The question is at which share of Ge replaced by Ti the band gap of Ge2N2O (Cmc2_1) reaches 3.9 eV, within 0.1 eV. This can be answered with calculations using DD-PBE0 in the unnamed code. The atomic positions and cell shapes were taken from a prior r2SCAN relaxation. The set of settings is fixed at 0, 25, 50, 75 and 100 %, and runs outside that set are not possible.

I started at 100 %, which gives 3.4 eV.

At an end of the range, the first value was too low. There is nothing further out to try, so the search steps inward to 75 %, where the value is 3.9 eV.

This result is close enough to 3.9 eV, and the search ends after two runs.